**Screening films with (11-20) faces for a target ionisation energy**

This section searches 8 films with (11-20) faces for one with an ionisation energy of 5.210 eV, within 0.030 eV, calculating one candidate at a time with HSE06+D3(BJ) in VASP 6.6.1. With PBEsol, the crystal structures had been relaxed prior to the calculations reported here. Known values of band gap, from earlier calculations, are collected in the table below for all candidates.

| candidate | crystal structure | film | band gap (eV) |
|---|---|---|---|
| GaInAsP(11-20) | P3m1 | 8.1 Å | 2.1 |
| HgCdTe2(11-20) | P3m1 | 9.2 Å | 1.9 |
| AlGa2InSb4(11-20) | P3m1 | 8.8 Å | 1.5 |
| CdHgTeSe(11-20) | R3m | 8.9 Å | 1.6 |
| MgGeN2(11-20) | P3m1 | 9.6 Å | 2.0 |
| AlGaPN(11-20) | P3m1 | 3.5 Å | 3.6 |
| Zn2Si2BiSb2As(11-20) | – | 8 Å, Bi at the surface | 0.6 |
| AlTlAsP(11-20) | P3m1 | 4.1 Å | 2.4 |

Earlier results for films with (11-20) faces show that those with a larger band gap mostly also have a higher ionisation energy. This guides the choice of candidates. The search begins with Zn2Si2BiSb2As(11-20), which gives 4.730 eV. The next candidate, CdHgTeSe(11-20), has a larger band gap (1.6 eV), as the last result was too low. It gives 5.747 eV. Since the result is too high, the next candidate has a smaller band gap. AlGa2InSb4(11-20), with 1.5 eV, gives 5.220 eV. That is close enough to 5.210 eV, so the search stops after three runs.